**Searching crystals of space group P3m1 for a target elastic constant C12**

Among 9 crystals of space group P3m1, the search looks for an elastic constant C12 of 33.0 GPa, within 3.0 GPa. Each candidate receives its own calculation with MACE-MPA-0 in MACE.

The following table gives the mean nearest-neighbour distance of each candidate from earlier calculations.

| candidate | mean nearest-neighbour distance (Å) |
|---|---|
| Be2Cd2TeS3 | 2.2999 |
| Hf2NbSiC4 | 2.0517 |
| Al3In3AsP5 | 2.4632 |
| ZnSiN2 | 1.7951 |
| MgZn3Cd2O6 | 2.0265 |
| Ta2NbVC2N2 | 2.1946 |
| InCuAu | 2.6924 |
| Ga2BiAs | 2.5744 |
| Sc2AlGaP4 | 2.4399 |

Among crystals of space group P3m1, a larger mean nearest-neighbour distance mostly goes with a lower elastic constant C12, according to earlier results. The search uses this to choose candidates.

The first candidate is Be2Cd2TeS3. Its elastic constant C12 is 36.7 GPa.

The value is too high, so Sc2AlGaP4, with a larger mean nearest-neighbour distance of 2.4399 Å, comes next and gives 44.2 GPa.

Against the rule of thumb, Sc2AlGaP4 lands further from the target. The mean nearest-neighbour distance is not all that counts. Since the value lies above the target, the search picks Al3In3AsP5, whose mean nearest-neighbour distance of 2.4632 Å is larger. It gives 60.4 GPa.

Contrary to the rule of thumb, the value for Al3In3AsP5 lies further from the target, so other factors besides the mean nearest-neighbour distance play a part. Since the value lies above the target, the search picks Ga2BiAs, whose mean nearest-neighbour distance of 2.5744 Å is larger. It gives 32.4 GPa.

This crystal meets the target of 33.0 GPa, so no further candidate follows.